The question is at which pressure the lattice parameter a of ScAs (rock salt) reaches 5.2558 Å, within 0.0100 Å. I answered it with PBEsol calculations in VASP 6.6.1. Settings other than 0, 5, 10 and 15 GPa cannot be run.

The first setting is 0 GPa. The result is 5.4168 Å.

The value so far is too high. Since pressure usually shortens the lattice parameters, the next run was 5 GPa, which gave 5.3291 Å.

The linear estimate from the last two runs is about 9.2 GPa. The closest setting available is 10 GPa, giving 5.2563 Å.

That is within the tolerance of the target, so the search ends here.

The table lists every run from the steps above, in order.

\begin{tabular}{lr}
\hline
pressure (GPa) & a (Å) \\
\hline
0 & 5.4168 \\
5 & 5.3291 \\
10 & 5.2563 \\
\hline
\end{tabular}